Task: among 10 crystals that contain copper, find one with a minimum direct gap of 2.41 eV ± 0.07 eV. Candidates are calculated one by one with B3LYP in VASP. The crystal structures had been relaxed beforehand with PBE.

Known mean atomic masses of the candidates:

\begin{tabular}{lr}
\hline
candidate & mean atomic mass (u) \\
\hline
Lu3CuTe2S3 (P-62m) & 104.4 \\
ScInCu2O4 (P-3m1) & 43.9 \\
KZrCuS3 (Cmcm) & 48.3 \\
Cu2O (Pn-3m) & 47.7 \\
KCuCl2 (P4/mmm) & 43.4 \\
CuBiSeO (P4/nmm) & 91.9 \\
CuAgCl2 (P4/mmm) & 60.6 \\
Li3CuO3 (P4\_2/mnm) & 18.9 \\
ScAlCu2O4 (P-3m1) & 32.9 \\
GaCuSeS (Cc) & 61.1 \\
\hline
\end{tabular}

The selection was guided by earlier results for crystals that contain copper, according to which those with a higher mean atomic mass mostly have a smaller minimum direct gap. For ScInCu2O4, taken first, the minimum direct gap is found to be 3.20 eV. Since the result is too high, GaCuSeS follows, its mean atomic mass being higher at 61.1 u. It gives 1.76 eV. By the linear estimate, the mean atomic mass should be about 53.3 u. Nearest among the remaining crystals: KZrCuS3, 48.3 u, giving 1.93 eV. Since the result is too low, Cu2O follows, its mean atomic mass being lower at 47.7 u. It gives 2.40 eV. Target reached by Cu2O (2.40 eV). The search ends after four runs.